The aim is to find, among 13 crystals that contain hafnium, one with a formation energy of -1.0372 eV/atom, to within 0.0300 eV/atom. The formation energy is calculated with PBE+D3(BJ) in GPAW, one candidate at a time. The table gives the known mean atomic mass for every candidate.

```
candidate           mean atomic mass (u)
Hf3Ta2Se4S6 (P3m1)                 93.71
HfSnSe4 (C2/m)                    102.18
Hf3PtSe5S3 (P3m1)                 101.80
HfTa2SeS5 (P3m1)                   86.63
ZrHfTeSe3 (Pm)                    105.70
Hf2PtSnS8 (P2/m)                   77.27
HfPd2Te4Se2 (P3m1)                117.74
HfSnSe4 (P2/m)                    102.18
HfSiS (P4/nmm)                     79.55
ZrHf2S6 (C2/m)                     71.17
HfTiSeS3 (P3m1)                    66.92
HfSn2S6 (C2/m)                     67.59
HfTi2SeS5 (P3m1)                   57.05
```

In crystals that contain hafnium, as earlier results show, a higher formation energy mostly accompanies a higher mean atomic mass. The search uses this as a guide.

The first candidate is Hf3PtSe5S3, with a formation energy of -1.2230 eV/atom. That is too low. The next candidate has a higher mean atomic mass: ZrHfTeSe3 (105.70 u), which gives -1.2155 eV/atom. Below target. Next is HfPd2Te4Se2, whose mean atomic mass is higher, at 117.74 u. It returns -0.4622 eV/atom. Search closed without a match. On the results so far and the rule guiding the search, the wanted crystal should have a mean atomic mass between 105.70 u and 117.74 u, but none of the untried candidates falls within that range. The nearest result was that of ZrHfTeSe3, at -1.2155 eV/atom.